**Search among crystals that contain gallium for a given volume per atom**

The search covers 8 crystals that contain gallium and looks for a volume per atom of 13.1 Å³ within 0.5 Å³. Each candidate is calculated in turn with PBEsol in VASP 6.6.1.

The mean atomic mass of each candidate is already known:

```json
[
  {"candidate": "Al2Ga2Sb3P (Amm2)", "mean atomic mass (u)": 73.7},
  {"candidate": "BaSrGa2As2 (Pm)", "mean atomic mass (u)": 85.7},
  {"candidate": "Al5GaN6 (Pm)", "mean atomic mass (u)": 24.1},
  {"candidate": "Ga2AsN (F-43m)", "mean atomic mass (u)": 57.1},
  {"candidate": "GaHgTe2 (R-3m)", "mean atomic mass (u)": 131.4},
  {"candidate": "GaInBiP (Cm)", "mean atomic mass (u)": 106.1},
  {"candidate": "Al3GaAsP3 (Cm)", "mean atomic mass (u)": 39.8},
  {"candidate": "Nd2GaAu2Bi (P-6m2)", "mean atomic mass (u)": 160.2}
]
```

Earlier results for crystals that contain gallium indicate that those with a higher mean atomic mass mostly have a larger volume per atom, and the search uses this.

Starting with GaInBiP, the result is 28.1 Å³. Since the value is too high, the next candidate is Al5GaN6, whose mean atomic mass is lower (24.1 u). Result: 10.6 Å³. The linear estimate from the last two results is a mean atomic mass of about 35.8 u. The closest candidate left is Al3GaAsP3, at 39.8 u, which gives 21.0 Å³. After three runs, the search stops with no crystal found. The results and the guiding rule place the required mean atomic mass between 24.1 u and 39.8 u. None of the remaining candidates lies there, and the nearest value obtained is 10.6 Å³, for Al5GaN6.